Here 9 crystals of four elements are checked one at a time for a minimum direct gap of 1.1 eV, to within 0.1 eV, using SCAN in GPAW 26.7.0. Relaxation of the structures was done separately, with PBEsol. The table below gives the mean atomic mass of each candidate, which is known beforehand.

| candidate | mean atomic mass (u) |
|---|---|
| La2GaInO6 (R3) | 55.84 |
| AlGa2As2P (Cm) | 57.87 |
| CaZr2PbO6 (Amm2) | 52.57 |
| K2MgH2F2 (I4/mmm) | 20.36 |
| HfTiPb2O6 (Amm2) | 73.68 |
| SrCaSn2O6 (Amm2) | 46.11 |
| Ca2ZrTiO6 (P4/mmm) | 31.52 |
| LuZnAgP2 (P3m1) | 82.03 |
| ScAl2InN4 (Pm) | 33.72 |

In earlier results for crystals of four elements, the minimum direct gap was mostly smaller where the mean atomic mass was higher. This helps decide which candidate to try. For La2GaInO6, the first candidate, the calculation gives 4.3 eV. The result is too high. We move to LuZnAgP2, whose mean atomic mass is higher at 82.03 u, and get 1.1 eV. This is the one. No further candidates are needed.